Among 8 crystals with the cubic perovskite structure that contain oxygen, one with a degree of spin polarisation near the Fermi level of 25 % within 2 % is the goal. We compute the degree of spin polarisation near the Fermi level candidate by candidate with PBEsol in FLEUR MaX-R8.1. A prior relaxation with r2SCAN supplies the crystal structures for these calculations.

Each candidate's mean atomic mass is known in advance, as the following table shows.

\begin{tabular}{lr}
\hline
candidate & mean atomic mass (u) \\
\hline
LaFeO3 & 48.55 \\
LaMnO3 & 48.37 \\
SrRuO3 & 47.34 \\
BiFeO3 & 62.56 \\
BaFeO3 & 48.23 \\
RuBiO3 & 71.61 \\
CrPbO3 & 61.44 \\
BaRuO3 & 57.28 \\
\hline
\end{tabular}

The choice follows a trend from earlier results for crystals with the cubic perovskite structure that contain oxygen: those with a higher mean atomic mass mostly have a higher degree of spin polarisation near the Fermi level. The first candidate is SrRuO3, and its degree of spin polarisation near the Fermi level is 11 %. Since the value is too low, the search moves to LaFeO3, whose mean atomic mass is higher at 48.55 u. Its result is 54 %. The value lies above the target, and BaFeO3, with a lower mean atomic mass of 48.23 u, comes next. The calculation yields 16 %. The value lies below the target, and LaMnO3, with a higher mean atomic mass of 48.37 u, comes next. The calculation yields 26 %. The search ends with LaMnO3, whose value of 26 % meets the target after four runs.